### Setting the Young's modulus of Si7Ge3C2 (Cm) by varying the share of Ge replaced by Sn

Which share of Ge replaced by Sn gives Si7Ge3C2 (Cm) a Young's modulus of 117 GPa, within 5 GPa? We address this with PET-OMat-S calculations in UPET. Calculations are available only at 0, 33.3, 66.7 and 100 %.

We start at 100 %. This gives 66 GPa.

At the edge of the available range, the first setting gives a value below the target. The search is thus restricted to one side. Setting 33.3 % is tried next and yields 139 GPa.

A linear estimate places the target near 53 %. The closest available setting is 66.7 %. The run gives 116 GPa.

The target, 117 GPa, is thus met within the tolerance. In total the search took three runs.

A complete list of runs, in order of execution, follows.

| share replaced (%) | Young's modulus (GPa) |
|---|---|
| 100 | 66 |
| 33.3 | 139 |
| 66.7 | 116 |